HSE06+D3 calculations in VASP are used to find at which pressure the density of CO2 (Pnma) equals 1.77 g/cm³, within 0.01 g/cm³. The accessible settings are limited to 0, 0.5, 1, 1.5 and 2 GPa, and no intermediate values can be run.

The search starts at 0 GPa, which gives 1.59 g/cm³.

Because pressure raises the density, a value that is too low indicates which side to search next. The choice is 0.5 GPa, giving 1.69 g/cm³.

Using a straight line through the last two runs, the estimate is about 0.90 GPa. The nearest setting, 1 GPa, yields 1.76 g/cm³.

The search is complete, since this value is within the tolerance.